For TiSe2 (single layer) we search for the biaxial strain in its plane that gives a mean nearest-neighbour distance of 2.5340 Å within 0.0010 Å. Each run is a PBEsol calculation in GPAW 26.7.0. Calculations can be done at -1.2, 0, +1.2 and +2.4 %, and at no other setting.

The first run, at -1.2 %, gives 2.5267 Å. The value so far is too low. Since stretching a crystal usually moves its atoms apart, the next setting to try is 0 %, which gives 2.5345 Å. That meets the target of 2.5340 Å within the tolerance, so no further runs are needed.